For ReMoSe2S2 (P-6m2), we seek the biaxial strain in the (0001) plane at which the density of states near the Fermi level equals 0.55 states/eV per atom within 0.01 states/eV per atom, using r2SCAN+D3(BJ) calculations in GPAW. For reference, the available settings are -1, -0.5, 0, +0.5 and +1 %, and no others.

Starting at 0 %, the calculation gives 0.47 states/eV per atom. With the value too low and only one point so far, we add a run at +1 %, which gives 0.55 states/eV per atom. After two runs, the answer is +1 %, where the value is 0.55 states/eV per atom, in agreement with the target of 0.55 states/eV per atom.